Tuning the minimum direct gap of Zn5Se2S3 (Cm) by strain along [001] under uniaxial stress

The question for this entry: at which strain along [001] under uniaxial stress does the minimum direct gap of Zn5Se2S3 (Cm) reach 1.494 eV, within 0.008 eV? We answer it with PBE calculations in VASP. Calculations can be done at 0, +1, +2 and +3 %, and at no other setting.

We start at 0 % and get 1.544 eV. The first run sat at one end of the available range and came out too high, so only settings on one side remain. The next run uses +1 % and gives 1.494 eV. This is within the tolerance, and the search is complete after two runs.